We want to know at which biaxial strain in the (0001) plane the density of AlInAsP (P3m1) comes to 4.275 g/cm³, allowing 0.006 g/cm³ either way. SevenNet-0+D3(BJ) calculations in SevenNet will tell us. The settings you can choose from are -1, -0.5, 0, +0.5 and +1 %, and nothing in between can be run.

We start at −0.5 % and get 4.303 g/cm³. The current value is too high. We know that stretching a crystal usually lowers its density. That points to 0 % as the next setting, and it gives 4.275 g/cm³. That meets the target of 4.275 g/cm³ within the tolerance, and the search ends.